This study searches 10 crystals that contain germanium for a Debye temperature of 177.8 K within 9.0 K. Each candidate is evaluated in turn with PET-OMat-S as implemented in UPET. For each candidate, the mean nearest-neighbour distance is already available from earlier calculations and is reported below.

```json
[
  {"candidate": "ZrPt7Si5Ge3", "structure": "Pm", "mean nearest-neighbour distance (Å)": 2.4967},
  {"candidate": "Si10GeSn", "structure": "Cm", "mean nearest-neighbour distance (Å)": 2.3916},
  {"candidate": "Co4SiGe7", "structure": "C2", "mean nearest-neighbour distance (Å)": 2.4419},
  {"candidate": "Ta2SiGe", "structure": "Pmmm", "mean nearest-neighbour distance (Å)": 2.6272},
  {"candidate": "Ti3Pd3Si2Ge", "structure": "P-62m", "mean nearest-neighbour distance (Å)": 2.5273},
  {"candidate": "GeSn2Te2Se", "structure": "P3m1", "mean nearest-neighbour distance (Å)": 2.9361},
  {"candidate": "Sr2Au3PdGe4", "structure": "I2_12_12_1", "mean nearest-neighbour distance (Å)": 2.7600},
  {"candidate": "CoNi6PdSi4Ge4", "structure": "Cm", "mean nearest-neighbour distance (Å)": 2.3362},
  {"candidate": "NiPtSiGe", "structure": "Pmn2_1", "mean nearest-neighbour distance (Å)": 2.3883},
  {"candidate": "Li4SiGeTe6", "structure": "Cm", "mean nearest-neighbour distance (Å)": 2.6180}
]
```

Among crystals that contain germanium, previous calculations show that a larger mean nearest-neighbour distance generally accompanies a lower Debye temperature. The selection is informed by this correlation. The first candidate, CoNi6PdSi4Ge4, gives a Debye temperature of 402.6 K. The result is above the target, so Sr2Au3PdGe4, with a larger mean nearest-neighbour distance of 2.7600 Å, is calculated next and gives 190.0 K. As this exceeds the target, a crystal with a larger mean nearest-neighbour distance is chosen next: GeSn2Te2Se, with 2.9361 Å, which gives 175.3 K. This crystal therefore meets the criterion of 177.8 K, and the search concludes after three runs.